The aim here is a bulk modulus of 309.10 GPa for Mo (bcc), accurate to 2.00 GPa, and the setting to vary is the share of Mo replaced by W. All runs use PBEsol in VASP. It is worth stating the constraint explicitly: the only settings available for runs are 0, 25, 50, 75 and 100 %.

The first calculation is done at 25 %. It gives 292.88 GPa. The value is below the target. With a single point the direction is not yet known, so a second run follows at 75 %. It gives 315.04 GPa. A linear estimate from the last two runs puts the target at roughly 62 %. The nearest setting is 50 %, which gives 304.49 GPa. Here the search ends without a match. The settings 50 % and 75 % are neighbours, and the target of 309.10 GPa falls between their results, but neither result lies within the tolerance. The closer of the two is 50 %, at 304.49 GPa. A straight line between the two results would reach the target at about 61 %.